### Matching a wanted shear modulus among crystals that contain platinum

Candidate by candidate, PBEsol calculations in VASP test 15 crystals that contain platinum for a shear modulus within 6.0 GPa of 112.4 GPa.

Earlier work has calculated the formation energy for all candidates. The table lists them.

```
candidate              formation energy (eV/atom)
FeCo2Pt (Pmmm)                            -0.0286
Fe2Ni3Pt (P4/mmm)                         -0.0311
Nb2Al3Pt (P6_3/mmc)                       -0.6909
Ag3Pt (I4/mmm)                             0.0197
Al8Pt3Ru5 (Pm-3m)                         -0.8803
NbTlPt (half-Heusler)                     -0.1332
K2PtI2Br2 (Cmmm)                          -1.1407
NbCo2Pt (P4/mmm)                          -0.4028
PtRh3 (Cu3Au type)                        -0.0138
CsRbPtCl6 (F-43m)                         -1.3228
TiAlCoPt (P4mm)                           -0.7126
CoNiPt (I4mm)                             -0.0391
PtRhRu2 (I4/mmm)                           0.0462
PtSnS4 (P2/m)                             -0.2265
GaInPt (half-Heusler)                     -0.4789
```

Earlier data on crystals that contain platinum suggest that the formation energy and the shear modulus rise together: a higher formation energy mostly comes with a higher shear modulus. The choice of candidates follows this.

The first candidate is NbCo2Pt, and its shear modulus comes out at 147.6 GPa. Too high. We turn to Nb2Al3Pt, whose formation energy is lower at -0.6909 eV/atom, and obtain 109.2 GPa. That matches the target of 112.4 GPa, and the search ends after two runs.